Let us find the thickness of a film with (11-20) faces at which Hg2TeSe (P3m1) reaches a band gap of 0.649 eV, to within 0.060 eV. We try settings one at a time, calculating each with CP2K at the PBE+D3(BJ) level. The structures used here were relaxed beforehand with PBEsol. The available settings are limited to 4.5, 6.7, 8.9 and 11.2 Å.

The first run, at 4.5 Å, gives 1.821 eV. We began at one end of the range and got a value above the target. The search can only continue in one direction now. Trying 6.7 Å gives 1.259 eV. That step helped but fell short. Going on to 8.9 Å gives 0.957 eV. Still short of the target after a step in the right direction. We try 11.2 Å, further on, and get 0.671 eV. That is close enough to the target of 0.649 eV, and we can stop.